Biaxial strain in the (001) plane as a means of setting the density of Cs2PbO3 (Cmcm)

The aim is to find the biaxial strain in the (001) plane at which Cs2PbO3 (Cmcm) has a density of 6.32 g/cm³, to within 0.01 g/cm³. Calculations were carried out with PBEsol in VASP. Results can be obtained at 0, +1, +2 and +3 %, but not at intermediate or further settings.

Starting at +1 %, the calculation returns 6.42 g/cm³. So far the value is too high. It is known that stretching a crystal usually lowers its density. The search therefore continues with +3 %, and the result is 6.22 g/cm³.

According to a straight line through the last two values, the target should be met at roughly +2.0 %. The run at +2 %, the nearest setting available, gives 6.32 g/cm³. As this lies within the tolerance around the target value, 6.32 g/cm³, the search stops here after three runs.